Matching a target lattice parameter b within crystals of space group Cmcm that contain oxygen

The question is which of 8 crystals of space group Cmcm that contain oxygen reaches a lattice parameter b of 8.29 Å, within 0.04 Å. Each candidate is calculated in turn, with PBE+U in SIESTA 5.4.2.

The table gives the known mean atomic mass of each candidate.

\begin{tabular}{lr}
\hline
candidate & mean atomic mass (u) \\
\hline
MnSO4 & 25 \\
TaNbO5 & 51 \\
CdSeO4 & 43 \\
TaVO5 & 45 \\
TiSiO4 & 23 \\
CuSeO4 & 34 \\
FeSO4 & 25 \\
MgSeO4 & 28 \\
\hline
\end{tabular}

Among crystals of space group Cmcm that contain oxygen, a higher mean atomic mass mostly goes with a larger lattice parameter b, according to earlier results. We use this to choose the next candidate.

TaNbO5 is calculated first. The lattice parameter b is 9.60 Å.

Too high. So the next candidate has a lower mean atomic mass. This is MgSeO4, at 28 u. Result: 8.30 Å.

This is the crystal we were looking for. No further candidate is needed.